The aim was to find the pressure at which the change in volume per atom of SiC (P6_3mc) reached -2.143 %, within 0.100 %. Calculations with PBEsol in ABINIT were used to answer this. Calculations could be carried out only at 2.5, 5, 7.5 and 10 GPa.

At 7.5 GPa, the first run gave -3.120 %. The result was too low. With only one point, the direction was unknown, so 5 GPa was tried next, and it gave -2.134 %. The result lay close enough to the target of -2.143 %, so the search stopped here. By interpolation, -2.143 % exactly would lie at about 5.02 GPa.